# Going through crystals that contain tellurium for one with the wanted minimum direct gap

Task: among 10 crystals that contain tellurium, find one with a minimum direct gap of 0.79 eV to within 0.10 eV. Candidates are calculated one after another with G0W0@LDA in ABINIT. The structures used here were relaxed with PBEsol first.

Known mean atomic mass values for the candidates:

```
candidate,structure,mean atomic mass (u)
MgCd2Te3,P3m1,105.32
Rb2Te,antifluorite,99.51
Mg3Te2Se,P3m1,67.85
K3TeF,Pm-3m,52.78
Zn2TeSe,P3m1,84.33
Pb2TeS,R-3m,143.51
HgTe,P3_121,164.09
Na2Te,antifluorite,57.86
K2Te,antifluorite,68.60
Zn2TeS,P-4m2,72.60
```

In earlier results for crystals that contain tellurium, those with a higher mean atomic mass mostly showed a smaller minimum direct gap. So we lean on the mean atomic mass when choosing. The first run is K2Te, giving 3.68 eV. The last result is above the target, so the search moves to a higher mean atomic mass. HgTe, with 164.09 u, gives 0.83 eV. That settles it: this is the crystal we were looking for.